The question was at which share of Al replaced by Ga the mean nearest-neighbour distance of AlAs (rock salt) reaches 2.6449 Å, within 0.0010 Å. We answered it with PBEsol calculations in the unnamed plane-wave code. Runs were only possible at 0, 25, 50, 75 and 100 %.

At 0 %, the first calculation gave 2.6240 Å. After the first run at the end of the range gave too low a value, the only settings left were on one side of it. We ran 50 % next. The result was 2.6356 Å. A straight line through the last two runs reached the target at about 90 %. The nearest available setting was 100 %, which gave 2.6511 Å. From a linear estimate through the last two runs, the target lay at about 80 %. We ran the nearest available setting, 75 %, and got 2.6451 Å. This was within the tolerance, so the search ended after four runs.